Problem: at which strain along [100] under uniaxial stress does the density of Si5Sn3 (Cmm2) reach 4.142 g/cm³, to within 0.004 g/cm³? We answer this with PBEsol calculations in GPAW. Keep in mind that calculations are available only at -2, -1, 0, +1 and +2 %, so the answer has to be one of these settings.

A first run at −2 % gives 4.187 g/cm³.

So far the result is too high. Recall that stretching a crystal usually lowers its density. Following that, we try 0 % next and obtain 4.144 g/cm³. The target is met within the tolerance, and the search is complete.